# Locating the biaxial strain in the (110) plane at which TlCuSe2 (I-42d) reaches a set volume per atom

The aim is to find the biaxial strain in the (110) plane at which TlCuSe2 (I-42d) has a volume per atom of 24.532 Å³, to within 0.030 Å³. Calculations use PBEsol in GPAW 26.7.0. The setting can take the values -2.25, -1.5, -0.75 and 0 %, and runs at intermediate settings are not possible.

We start at -0.75 % and obtain 24.924 Å³.

The current result is too high, and stretching a crystal usually gives it more volume. The search accordingly continues with -2.25 % and obtains 24.531 Å³.

That meets the target of 24.532 Å³ within the tolerance. The search ends after two runs.

By interpolation, the setting for exactly 24.532 Å³ lies near -2.246 %.